**Finding the right thickness of a hydrogen-capped film with (11-20) faces for the band gap of SiGe3 (P3m1)**

For SiGe3 (P3m1), we want a band gap of 2.0 eV (within 0.1 eV) and ask which thickness of a hydrogen-capped film with (11-20) faces gives it. Calculations with PBE in GPAW 26.7.0 were used to find out. Only the settings 6, 8, 10 and 12 Å were possible for the runs.

We started at 10 Å and got 1.1 eV. That falls short of the target. To find out which direction helps, we made a second run at 8 Å and got 1.4 eV. The last step went the right way but not far enough, so we went on to 6 Å. It gives 1.9 eV. That is within the tolerance, so the search stops here.